## Mean nearest-neighbour distance of ScAl2GaO6 (R3) as a function of biaxial strain in the (0001) plane

At which biaxial strain in the (0001) plane does the mean nearest-neighbour distance of ScAl2GaO6 (R3) reach 1.9182 Å, within 0.0020 Å? We answer this with PET-MAD-S 1.6 calculations in UPET. Runs are only possible at the settings -2, -1, 0, +1 and +2 %.

The search begins at 0 %, with a result of 1.8959 Å. The current result is too low, and stretching a crystal usually moves its atoms apart. The search therefore moves to +1 % and obtains 1.9067 Å.

A straight line through the two latest runs hits the target near +2.1 %, so the next run is at +2 %. It gives 1.9179 Å. This is within the tolerance, so the search ends.